## A search over the strain along [0001] under uniaxial stress for a target uniaxial stress of Zr4Al3C6 (P6_3/mmc)

This search targets a uniaxial stress of −11.07 GPa (within 1.00 GPa) for Zr4Al3C6 (P6_3/mmc) by varying the strain along [0001] under uniaxial stress. All runs use r2SCAN in VASP 6.6.1. For this question I was limited to -3, -1.5, +1.5 and +3 %.

My first run, at +3 %, gives 10.19 GPa. At this point my result was too high. It is known that more stretching needs more tensile stress, so the next setting I chose was −1.5 %, and it yielded −5.50 GPa.

A straight line through the last two runs reaches the target at about −3.1 %. The nearest available setting is −3 %, which gives −11.23 GPa. The result agrees with −11.07 GPa within the tolerance, which concluded the search. In total I made three runs.